Using PBEsol in ABINIT 10.8.3, we look for the biaxial strain in its plane at which the mean nearest-neighbour distance of MoS2 (single layer) equals 2.4032 Å to within 0.0005 Å. We can run the calculation at 0, +0.5, +1 and +1.5 %, and at no other setting.

At 0 %, the first calculation gives 2.3930 Å.
The result so far is too low, and stretching a crystal usually moves its atoms apart. On that basis the search continues with +1 %, which returns 2.3997 Å.
From the last two runs, a linear estimate gives about +1.52 %. At +1.5 %, the nearest available setting, the result is 2.4032 Å.
The result lies within the tolerance, which completes the search after three runs.